For LiFeP (P4/nmm), the strain along [001] under uniaxial stress is sought at which the mean nearest-neighbour distance comes to 2.3095 Å, with a tolerance of 0.0030 Å. Each run uses PBEsol as implemented in the unnamed code. The available runs are restricted to the settings -3, -1.5, 0, +1.5 and +3 %.

The initial run is made at 0 % and gives 2.3246 Å. As the current value is too high and stretching a crystal usually moves its atoms apart, the search moves to −3 %. The result there is 2.2936 Å.

From the last two runs, a linear estimate puts the target at approximately −1.5 %. The next run is therefore at −1.5 %, the nearest setting available, and gives 2.3084 Å. This meets the target within the tolerance, and the search is concluded.

For reference, the complete sequence of runs is tabulated below.

```
strain (%)	mean nearest-neighbour distance (Å)
0	2.3246
-3	2.2936
-1.5	2.3084
```